### Finding the biaxial strain in the (110) plane that gives ScAlN2 (P4/mmm) the wanted in-plane stress

This search looks for the biaxial strain in the (110) plane that gives ScAlN2 (P4/mmm) an in-plane stress of −3.5 GPa, within 0.8 GPa. All runs use r2SCAN in VASP 6.6.1. The available settings are -1.6, -0.8, +0.8 and +1.6 %, and no others can be run.

Our first run is at +1.6 %, with a result of 6.8 GPa. So far the result is too high. The physics helps here: more stretching needs more tensile stress. Following that, we go to +0.8 %, which gives 3.6 GPa. The last two runs, joined by a straight line, point to about −0.98 %. So we take −0.8 %, the closest available setting, which gives −4.0 GPa. That meets the target: at −0.8 % we get −4.0 GPa, close enough to −3.5 GPa. It took three runs in total.